The task is to find the biaxial strain in the (001) plane at which LuNiBi (half-Heusler) has a mean nearest-neighbour distance of 2.710 Å, within 0.001 Å. The runs use PBEsol in GPAW 26.7.0. Results can be obtained for -1.5, -1, -0.5 and 0 %, and for no other settings.

At 0 %, the first run gives 2.730 Å. Next step: −0.5 %, chosen because the value is too high and stretching a crystal usually moves its atoms apart. This run gives 2.723 Å.

By a linear estimate from the last two runs, the target lies near −1.43 %. The closest setting available, −1.5 %, gives 2.710 Å. This is within the tolerance, so the search ends here.